Looking among 9 crystals that contain aluminium for a band gap of 1.98 eV within 0.08 eV. Band gap is calculated for one candidate at a time, with LDA in CP2K. Structures were relaxed beforehand with PBE.

Each candidate with its known mean atomic mass:

| candidate | structure | mean atomic mass (u) |
|---|---|---|
| Al2In3As2P3 | R3m | 64.12 |
| LaScAl2O6 | P4/mmm | 33.38 |
| AlNi | R-3m | 42.84 |
| MnAlInNi | P4mm | 63.86 |
| AlGaBP3 | P3m1 | 33.41 |
| TiAl6Mo | C2/m | 38.21 |
| AlGaPN | P3m1 | 35.42 |
| Al3SbAsP | P3m1 | 51.43 |
| Al2BN3 | Cm | 17.80 |

In earlier results for crystals that contain aluminium, the band gap is mostly smaller when the mean atomic mass is higher. This is used to pick candidates. Beginning with AlGaPN, the result is 0.00 eV. That is too low, so the next candidate has a lower mean atomic mass: Al2BN3, with 17.80 u. It gives 4.39 eV. To bring the result down, AlGaBP3 was tried, having a higher mean atomic mass of 33.41 u. It gives 0.69 eV. Linear estimate from the last two results: mean atomic mass about 27.97 u. Closest remaining is LaScAl2O6, at 33.38 u, giving 1.84 eV. The search ended without a match after four runs. From the results so far and the search rule, the wanted crystal should have a mean atomic mass between 17.80 u and 33.38 u, but no untried candidate falls in that range. The closest result was that of LaScAl2O6, at 1.84 eV.